This search looks for the thickness of a film with (10-10) faces that brings the mean nearest-neighbour distance of Zn2SeS (P6_3mc) to 2.350 Å within 0.002 Å. All runs use PET-OMat-S in UPET. The available settings were limited to 6.7, 10.1, 13.4 and 16.8 Å.

At 6.7 Å, the first run yields 2.312 Å.

With the first setting already at the limit of the range and its result too low, every remaining candidate lies on one side. Next in line is 13.4 Å, with a result of 2.349 Å. Here the target of 2.350 Å is met within the tolerance, after two runs in total.